### Adjustment of the biaxial strain in the (001) plane for a chosen in-plane stress of TiSi2 (Fddd)

Calculations with UPET at the PET-OMat-S level were used to find the biaxial strain in the (001) plane for which the in-plane stress of TiSi2 (Fddd) lies within 0.600 GPa of 2.938 GPa. Only a fixed set of settings could be run, namely -2, -1, +1 and +2 %.

My first calculation was made at −1 % and gave −3.113 GPa. The last result was too low, and because more stretching needs more tensile stress, the following run used +1 %. It returned 2.673 GPa. This is within the tolerance, so the search ended there after two runs.